Search over biaxial strain in the (010) plane for a target mean nearest-neighbour distance of Cu2AuPd6Sn3 (Pmmm)

Target: a mean nearest-neighbour distance of 2.736 Å (within 0.003 Å) for Cu2AuPd6Sn3 (Pmmm). The biaxial strain in the (010) plane is varied and each setting is calculated with PBEsol in the unnamed plane-wave code. Calculations are available only at -2.25, -1.5, -0.75 and 0 %.

A first calculation at -2.25 % yields 2.700 Å.

So far the value is too low. It is known that stretching a crystal usually moves its atoms apart. Accordingly -0.75 % is tried next and yields 2.736 Å. This satisfies the tolerance. No more settings are tried.